Goal: a strain normal to the plane of -1.89 % for Sc2GaIn3N6 (Cm), within 0.20 %, by adjusting the biaxial strain in the (001) plane. Calculations: PBEsol, VASP. The only settings available for runs are -2.4, -1.2, +1.2 and +2.4 %.

I began with -2.4 % and got 2.05 %. The result so far is too high. Since a crystal that is stretched in a plane usually gets thinner across it, I moved to -1.2 %, which gives 1.00 %.

Drawing a straight line through the last two results puts the target near +2.1 %. So next is +2.4 %, giving -1.86 %. This run meets the target. The answer is +2.4 %, giving -1.86 %.